Out of 10 crystals that contain lithium, we look for one with an effective electron mass of 0.89 mₑ, within 0.04 mₑ, and compute the effective electron mass one candidate at a time with LDA in VASP. The structures we start from come out of an earlier relaxation with r2SCAN, not with the method used here.

Earlier calculations already give the minimum direct gap of each candidate, so we list them here.

```
candidate  structure  minimum direct gap (eV)
Li2TaNbO6        R-3                     2.82
NaLiY2Te4         Cm                     0.97
NaLiY2S4          Cm                     1.71
LiBiO3           R-3                     1.45
KLiTa2O6         R3m                     2.00
LiGaSe2        I-42d                     2.00
NaLiY2Se4         Cm                     1.40
LiTaO3           R-3                     4.42
LiYS2          I-42d                     2.98
Li2GeF6         P321                     6.40
```

Among crystals that contain lithium, a larger minimum direct gap mostly goes with a larger effective electron mass, judging by earlier results. That guides our choice here. We begin with Li2TaNbO6 and get 0.59 mₑ. Since we're below the target, we try LiYS2, with its larger minimum direct gap of 2.98 eV. It gives 0.81 mₑ. The result is below the target, so we go for a larger minimum direct gap. With LiTaO3, at 4.42 eV, we get 2.72 mₑ. So here is where the search ends. The results so far and the rule we follow put the minimum direct gap we want between 2.98 eV and 4.42 eV, but none of the untried candidates falls in that window. The closest we get is LiYS2's, at 0.81 mₑ.